## Selecting one of the crystals of space group Pm that contain sulfur by its minimum direct gap

To find which of 11 crystals of space group Pm that contain sulfur has a minimum direct gap of 0.632 eV within 0.040 eV, I calculated the candidates one by one with PBEsol in VASP. Earlier calculations provide the volume per atom for each candidate, as listed in the following table.

```
candidate    volume per atom (Å³)
Cs2S3N2O3                   23.74
Cd3HgS4                     24.99
ZnBe3SO3                     9.94
Mg3Cd3Te4S2                 30.12
Cd3HgSeS3                   25.81
Mg3Zn5Se4S4                 22.04
K2S3N2O3                    20.32
Pb2TeS                      30.87
KAuH2S2                     19.08
Rb2S3N2O3                   21.79
Zn3HgSeS3                   21.43
```

To choose among the candidates, I relied on earlier results for crystals of space group Pm that contain sulfur: in these, the minimum direct gap is mostly smaller where the volume per atom is larger. The minimum direct gap of KAuH2S2, the first candidate, is 1.226 eV. Since the result exceeds the target, the next candidate has a larger volume per atom. I took Cd3HgSeS3 (25.81 Å³) and obtained 0.356 eV. From a linear estimate based on the last two results, the target corresponds to a volume per atom near 23.67 Å³. The closest remaining candidate is Cs2S3N2O3, with 23.74 Å³. Its result is 1.320 eV. A linear estimate from the last two points gives a volume per atom of about 25.22 Å³, so I chose Cd3HgS4, whose volume per atom of 24.99 Å³ is the nearest among the remaining candidates. This gives 0.605 eV. This crystal is therefore the one I was looking for.